### What strain along [010] under uniaxial stress gives Si4GeSn3 (P2) the mean nearest-neighbour distance we want?

The aim is to find the strain along [010] under uniaxial stress that gives Si4GeSn3 (P2) a mean nearest-neighbour distance of 2.494 Å, within 0.001 Å. This is worked out with a series of calculations using r2SCAN in VASP. Runs are possible at 0, +1, +2 and +3 %, and at no other settings.

The search opens at 0 %, with a result of 2.487 Å. With the current value too low, we can use a simple physical fact. Stretching a crystal usually moves its atoms apart. Following this, the search moves to +2 % and obtains 2.494 Å. That is close enough, and the search ends.